Finding a crystal with a wanted isotopically pure lattice thermal conductivity at 300 K among crystals that contain zinc

I searched 9 crystals that contain zinc for an isotopically pure lattice thermal conductivity at 300 K of 10.7 W/(m K), allowing 0.2 W/(m K). The calculations were made with PET-OMat-S in UPET 0.3.1, one candidate after another.

From earlier calculations, the Debye temperature of every candidate is already known. The values are as follows.

| candidate | elastic Debye temperature (K) |
|---|---|
| MgZn3Se4 (P3m1) | 260.3 |
| MgZn5Se2S4 (P3m1) | 311.9 |
| Zn5Te4Se (R3m) | 215.2 |
| Mg2ZnCdS4 (P3m1) | 298.6 |
| ZnCd2Te2Se (I-4m2) | 178.7 |
| ZnCu2GeSe4 (I-4) | 268.7 |
| ZnCdSeS (P3m1) | 237.2 |
| Zn3Te2S (P3m1) | 242.2 |
| ZnBeS2 (P6_3mc) | 469.1 |

In earlier results for crystals that contain zinc, the Debye temperatures and isotopically pure lattice thermal conductivities at 300 K mostly rise together, a higher Debye temperature going with a higher isotopically pure lattice thermal conductivity at 300 K. I used this when choosing among the candidates. Starting with Mg2ZnCdS4, I obtained an isotopically pure lattice thermal conductivity at 300 K of 8.3 W/(m K). Since this falls short of the target, I turned to a crystal with a higher Debye temperature, namely MgZn5Se2S4 (311.9 K), and obtained 10.8 W/(m K). That result identifies the crystal I was looking for, and no further candidates were examined.